Here the candidates are 11 point defects in crystals that contain germanium, and the target is a maximum gap near the Fermi level of 0.566 eV within 0.090 eV. We compute it with PBEsol in GPAW for one crystal at a time. From earlier calculations we have the following values of distance to the site's neighbours for the candidates.

```
candidate  crystal structure                      defect  mean distance to neighbours (Å)
SiGeN2O                   Cm                      25% Al                            1.827
SiGe             zinc blende                    12.5% Ga                            2.423
SiGeS4                   I-4   P-doped, cell of 30 atoms                            2.287
Ge2TeSe                  R3m   I-doped, cell of 32 atoms                            3.081
Si4Ge5Sn                  Cm   B-doped, cell of 30 atoms                            2.127
Si5Ge                  I-4m2  Al-doped, cell of 30 atoms                            2.435
Si2Ge                  P-3m1  As-doped, cell of 24 atoms                            2.459
ZnGeO3                   R-3  Si-doped, cell of 40 atoms                            1.817
Si7Ge3                   R3m  Sb-doped, cell of 30 atoms                            2.586
GeS                        –             12.5% Sb, sheet                            2.569
SiGeO4                  P2_1   N-doped, cell of 24 atoms                            1.784
```

Among point defects in crystals that contain germanium, a larger distance to the site's neighbours has so far mostly gone with a smaller maximum gap near the Fermi level. This guides the choice of the next candidate.

The first calculation, for Si-doped ZnGeO3, gives 2.491 eV. The value exceeds the target, so GeS with 12.5% Sb, with a larger distance to the site's neighbours of 2.569 Å, comes next and gives 0.554 eV. This is the crystal that meets the target of 0.566 eV, so the search is complete.